The question for GaIn3Te2Se2 (F222) is this: at which biaxial strain in the (100) plane does its volume per atom come to 30.58 Å³, within 0.04 Å³? Calculations with PBE in GPAW 26.7.0 will tell us. We should keep in mind that runs are possible only at 0, +0.5, +1 and +1.5 %.

The first run, at +0.5 %, gives 30.36 Å³. So far the result is too low. Physics tells us that stretching a crystal usually gives it more volume, and following that hint we move to +1.5 %, where the value comes out at 30.84 Å³. The straight line through the two most recent runs crosses the target at about +0.96 %. Taking the closest available setting, +1 %, we find 30.60 Å³. Since this is within the tolerance of the target, the search ends at this point.